# Finding the strain along [100] under uniaxial stress that gives Si5GeC4 (Imm2) the volume per atom we want

This example shows how to search for the strain along [100] under uniaxial stress that brings the volume per atom of Si5GeC4 (Imm2) to 12.074 Å³, within 0.020 Å³. Each run is an r2SCAN calculation in VASP 6.6.1. Runs are possible at -2, -1, 0, +1 and +2 %, and at no other settings in between or beyond these.

The first run, at 0 %, gives 11.921 Å³. At the moment the value is too low. It helps to recall that stretching a crystal usually gives it more volume. Following this, we choose +1 %, and the result is 12.000 Å³. If we draw a straight line through the last two results, it meets the target at roughly +1.9 %. We therefore run at +2 %, the closest available setting, and get 12.082 Å³. This is near enough to 12.074 Å³, so we stop after three runs.